At which share of Ru replaced by Pt does the density of AlRu (CsCl type) reach 8.205 g/cm³? We allow a tolerance of 0.200 g/cm³ and find the answer with SG4 calculations in VASP. We cannot choose any setting we like here. The only ones we can run are 0, 16.7, 50, 83.3 and 100 %.

We begin at 50 %. This first run gives 10.760 g/cm³. The value is above the target. With only one result, we do not yet know which direction lowers it, so we try 100 % next and get 12.896 g/cm³. That step moved us away from the target. So we turn around and try 16.7 %, on the other side, which gives 9.004 g/cm³. We are closer now, though not yet there. Continuing the same way to 0 % gives 8.069 g/cm³. This is within the tolerance, so we stop. In total the search needed four runs. Interpolation between the calculated points puts the exact value of 8.205 g/cm³ at about 2.4 %.